### Finding the biaxial strain in the (110) plane that gives In2AsP (P-4m2) a set density

The task: find the biaxial strain in the (110) plane that gives In2AsP (P-4m2) a density of 5.156 g/cm³, within 0.007 g/cm³. We calculate with PET-OMAD-S in UPET. The runs exist for -1, 0, +1 and +2 %, and for no other settings.

Run one uses 0 % and yields 5.200 g/cm³. Our current result is too high. Because stretching a crystal usually lowers its density, we choose +2 % next. That run gives 5.115 g/cm³. We draw a straight line through the last two results. It hits the target near +1.0 %. We run at +1 %, the closest setting, and get 5.157 g/cm³. We are within the tolerance now, and the search stops after three runs.